Among 13 point defects in crystals that contain arsenic, one with a maximum gap near the Fermi level of 1.315 eV is wanted. Results within 0.050 eV count as a match. The maximum gap near the Fermi level comes from PBE calculations in GPAW, done for one candidate after another.

The next table shows one value per candidate. It is the distance to the site's neighbours, taken from earlier calculations.

```
candidate	crystal structure	defect	mean distance to neighbours (Å)
Al4AsP3	P-4m2	Ge-doped, +1.5% biaxial strain in the (001) plane, cell of 32 atoms	2.5005
Al3As2P	Imm2	Cd-doped, cell of 30 atoms	2.5960
Al2B3As5	C2	16.7% Ge	2.4830
Ga3BAs4	P-43m	S-doped, cell of 32 atoms	2.0872
Al4GaSbAs4	R3m	Te-doped, cell of 30 atoms	2.7494
AlInAsP	Pmm2	25% S, −1.5% biaxial strain in the (001) plane	2.5547
GaAlAs2	R3m	Sn-doped, cell of 28 atoms	2.6244
Ga2In2AsP3	Pm	25% Cd	2.5553
AlGaSbAs	R3m	Ge-doped, +0.8% biaxial strain in the (0001) plane, cell of 28 atoms	2.5083
Al3AsP2	Cm	S-doped, cell of 24 atoms	2.4484
B6As	R-3m	4.17% C	1.7931
Al4In3As3P4	R3m	Se-doped, cell of 42 atoms	2.5862
Al2AsP	P-4m2	10% S	2.4651
```

We use a trend to guide the search. For point defects in crystals that contain arsenic, earlier results link a larger distance to the site's neighbours to a smaller maximum gap near the Fermi level in most cases.

The search begins with Al2B3As5 with 16.7% Ge. Its maximum gap near the Fermi level is 0.766 eV. This is too low. The next choice is S-doped Al3AsP2, which has a smaller distance to the site's neighbours of 2.4484 Å. Its result is 1.357 eV. The result lies within the tolerance. This crystal is the answer, found after two runs.